Search among crystals that contain carbon for a target elastic constant C33

The question is which of 12 crystals that contain carbon has an elastic constant C33 of 355.19 GPa, within 20.00 GPa. The elastic constant C33 is calculated for one candidate at a time with PET-OMat-S in UPET 0.3.1. The formation energy of each candidate, known from earlier calculations, is listed in the table below.

```
candidate,structure,formation energy (eV/atom)
VInGeC,R3m,0.6770
HfTi2CN2,I4/mmm,-1.4750
Zr2Fe4SnC,P4/mmm,0.3928
TaNb3C4,R-3m,-0.5533
SiC,P6_3mc,-0.2632
GeSn2C,P-4m2,0.6010
Al4SeC2S,I-4,-0.5200
Mg3ZnC4N8,R-3m,-0.5535
Zr3Al2W3C4,P-3m1,-0.4329
Ti4ZnGeC2,P-6m2,-0.7179
Zr3Hf2C5,R-3m,-0.9503
Ti2SiC,R-3m,-0.7439
```

For crystals that contain carbon, earlier results indicate that the elastic constant C33 is mostly lower when the formation energy is higher. This trend was applied when selecting candidates.

1. The search is started with HfTi2CN2. Its elastic constant C33 is found to be 575.77 GPa.
2. With the result above the target, Mg3ZnC4N8 is calculated next, as its formation energy of −0.5535 eV/atom is higher. This yields 353.18 GPa.

The target of 355.19 GPa is met within the tolerance, so this crystal is the one that was looked for.